Among 8 crystals of space group P-6m2, I searched for one with a minimum direct gap of 2.5 eV, within 0.1 eV. The calculations used SCAN in VASP, one candidate per run.

From earlier calculations we have the volume per atom for each candidate:

```
candidate,volume per atom (Å³)
Sc2AlBiO6,12.92
Na2Be2SbAs,20.82
K2Be2SbAs,25.14
KCdHCO3,13.24
MgCdAsCl,25.12
Li6AsP,15.24
SiSn,26.95
Li2Be2SbAs,17.55
```

For crystals of space group P-6m2, earlier results link the two properties in opposite directions. Those with a larger volume per atom mostly have a smaller minimum direct gap. I picked candidates on that basis.

The search began with Li2Be2SbAs. That gives 1.7 eV. The value is too low. Next came Sc2AlBiO6, with a smaller volume per atom of 12.92 Å³. That gives 2.4 eV. So this is the crystal that meets 2.5 eV.